### Searching crystals of two elements for a wanted maximum atomic spin moment

We search 14 crystals of two elements for one with a maximum atomic spin moment of 0.781 μB, allowing 0.080 μB either way. Each candidate is calculated on its own, with PBE in GPAW 26.7.0.

Before we start, it helps to look at the density of states near the Fermi level of each candidate. These values come from earlier calculations:

| candidate | DOS within 0.2 eV of the Fermi level (states/eV per atom) |
|---|---|
| FeAg (P4/mmm) | 0.943 |
| Mn4H5 (P-42m) | 0.467 |
| Fe2Co (Cmme) | 1.047 |
| Fe3Pd (P-6m2) | 1.197 |
| Ni3Pt5 (Cmm2) | 1.561 |
| Co2Cu (CdI2 type) | 0.698 |
| Ni3Pd2 (C2/m) | 1.593 |
| FeCo5 (P-3m1) | 1.089 |
| FeCo7 (Pmm2) | 0.968 |
| CoIr (Pm) | 1.333 |
| Fe5Co3 (Im-3m) | 0.396 |
| Ni5Pt (Pmmm) | 1.611 |
| Co3Cu2 (P-3m1) | 1.300 |
| Ti2Ag (P6_3/mmc) | 1.313 |

We can use a trend seen in earlier results for crystals of two elements. Those with a higher density of states near the Fermi level mostly have a smaller maximum atomic spin moment, which tells us where to look.

Our first candidate, Co3Cu2, gives 1.730 μB. Since the result is too high, the next candidate should have a higher density of states near the Fermi level. We take Ni5Pt (1.611 states/eV per atom) and get 0.743 μB. This is the one we were after, with the target of 0.781 μB met, and the search ends after two runs.